To find which of 14 crystals that contain phosphorus reaches a density of 4.64 g/cm³ to within 0.10 g/cm³, candidates were calculated in turn using PBE+D3(BJ) as implemented in VASP.

Each candidate's mean atomic mass, which is known in advance, appears in the following table.

| candidate | mean atomic mass (u) |
|---|---|
| ScIn2AsP2 (P-6m2) | 69 |
| YPTe2Se2 (P-6m2) | 89 |
| SbAs3P4 (P1) | 59 |
| TaWP2Cl2 (P-6m2) | 83 |
| GePN3 (Amm2) | 29 |
| GaB7P2N6 (Cm) | 18 |
| AlInP2 (P-3m1) | 51 |
| AlB3P2N2 (P2_1/m) | 19 |
| SiP (Cmc2_1) | 30 |
| Al2Sb4As3P3 (P3m1) | 72 |
| HgPSe3 (C2/c) | 94 |
| P2CO5 (Imm2) | 19 |
| AlB3PN3 (Cm) | 17 |
| P6TeSe5 (P3m1) | 59 |

Among crystals that contain phosphorus, a higher mean atomic mass has in earlier results mostly gone with a higher density, which served as a guide in choosing the next candidate.

For SiP, the first crystal calculated, the density is 2.50 g/cm³.

The value being too low, the search turns to Al2Sb4As3P3, which has a higher mean atomic mass (72 u). Its calculated value is 4.31 g/cm³.

A linear estimate from the two latest results places the target near a mean atomic mass of 80 u. The nearest remaining crystal is TaWP2Cl2 (83 u), which yields 7.94 g/cm³.

The search ended without a match. Taken together, the results and the rule that guided the search place the sought crystal at a mean atomic mass between 72 u and 83 u, yet none of the remaining candidates falls within that interval. The closest value obtained was that of Al2Sb4As3P3, at 4.31 g/cm³.